# Setting the share of Bi replaced by Hg to reach a wanted lattice parameter c for GeBi2Te4 (R-3m)

We want the share of Bi replaced by Hg that brings the lattice parameter c of GeBi2Te4 (R-3m) to 41.7986 Å, with a tolerance of 0.0100 Å. To find it, we run calculations with rVV10 in the unnamed code at several settings. Only the settings 0, 7.14, 12.5 and 25 % are open to us, so we work with these.

We start at 12.5 %. The result is 41.6113 Å. The value is below the target, but a single run does not show the direction. A second run at 25 % gives 41.3638 Å. Using a linear estimate through the last two points gives about 3.0 %. The nearest setting is 0 %, and there the value is 41.8365 Å. The target lies between the results at 0 % and 12.5 %, so we try 7.14 %, which lies between them. It gives 41.8037 Å. This meets the target of 41.7986 Å within the tolerance, which took four runs in all. Interpolated between the calculated points, the exact value of 41.7986 Å falls near 7.28 %.